A target minimum direct gap among crystals that contain zinc

We look for a minimum direct gap of 1.42 eV, to within 0.07 eV, among 16 crystals that contain zinc, calculating the candidates one by one with r2SCAN+rVV10 in VASP. The calculations start from structures that had already been relaxed with PBEsol. The table below lists the known mean atomic mass of each candidate.

```
candidate   structure  mean atomic mass (u)
Zn4S3O           P3m1                  46.7
Sc2ZnGeO6        I4/m                  32.4
La2ZnSiO6      P4/mmm                  46.7
ScZnGaO4          R3m                  34.9
ZnAlInO4          R3m                  38.7
NbZn2BiN4          Pm                  61.1
ZnIn2GeO6        I4/m                  46.4
CdZnS2            R3m                  60.5
Sr2ZnN2        I4/mmm                  53.7
ZnIn4CdO8       F-43m                  54.6
Zn4HgS5           R3m                  62.2
MgZnO2            R3m                  30.4
Mg2ZnCdO4        P4mm                  36.3
Zn5PbSe4S2         Cm                  76.2
Zn6Te3Se2S         Pm                  80.4
CdZnS2           P3m1                  60.5
```

Among crystals that contain zinc, a higher mean atomic mass has mostly gone together with a smaller minimum direct gap in earlier results. This helps us decide which candidate to try.

Mg2ZnCdO4 goes first, with a minimum direct gap of 2.74 eV.

Too high, so we move to a higher mean atomic mass and try Zn4HgS5 (62.2 u). Its result is 1.37 eV.

Its value matches the target of 1.42 eV within the tolerance, so this is the crystal the search was meant to find.